Worked exercise: using LDA in Quantum ESPRESSO, determine the thickness of a hydrogen-capped film with (110) faces for which the ionisation energy of SiC (zinc blende) equals 5.217 eV to within 0.005 eV. All geometries were taken from earlier relaxations with PBE. We are restricted to the settings 6.2, 9.3, 12.4 and 15.5 Å, since runs are possible at these and at no others.

Starting at 6.2 Å, the result is 5.329 eV.

The opening run, at an extreme setting, gave too high a value. That leaves settings on a single side. Next is 9.3 Å, with a result of 5.256 eV.

The last step went the right way but not far enough, so we go further, to 12.4 Å. This gives 5.232 eV.

The direction was correct but the distance too small, so 15.5 Å comes next, giving 5.219 eV.

This meets the target of 5.217 eV within the tolerance, and the search ends after four runs.

For reference, the following table gathers every run made in this exercise, in the order performed.

| thickness (Å) | ionisation energy (eV) |
|---|---|
| 6.2 | 5.329 |
| 9.3 | 5.256 |
| 12.4 | 5.232 |
| 15.5 | 5.219 |